## Tuning the maximum zone-centre phonon frequency without LO shift of HfN (rock salt) by pressure

We seek the pressure for which the maximum zone-centre phonon frequency without LO shift of HfN (rock salt) equals 427 cm⁻¹ within 3 cm⁻¹. The calculations are done with MACE-MPA-0 using MACE. Only the settings 0, 5, 10 and 20 GPa were available for the runs.

A first calculation at 0 GPa returns 397 cm⁻¹. Since the first setting lies at one end of the range, a result that is too low leaves only one side open. The search moves to 10 GPa. This run gives 427 cm⁻¹. This value meets the target of 427 cm⁻¹ within the tolerance. The search is complete.